**How I found the thickness of a film with (010) faces for a chosen band gap in Mg4Te3Se (Cm)**

Here the goal is a band gap of 2.54 eV for Mg4Te3Se (Cm), to within 0.01 eV, by adjusting the thickness of a film with (010) faces. I did the calculations with LDA in SIESTA 5.4.2. I took the crystal structures from an earlier relaxation with PBE and did not relax them again. Runs are only possible at 4.5, 6.8, 9 and 11.3 Å, so I'll stick to those.

At 6.8 Å the first calculation gives 2.56 eV. The value is above the target, and with a single point I can't tell the direction, so I tried 9 Å next, which gives 2.54 eV. Since this is within the tolerance, I ended the search here.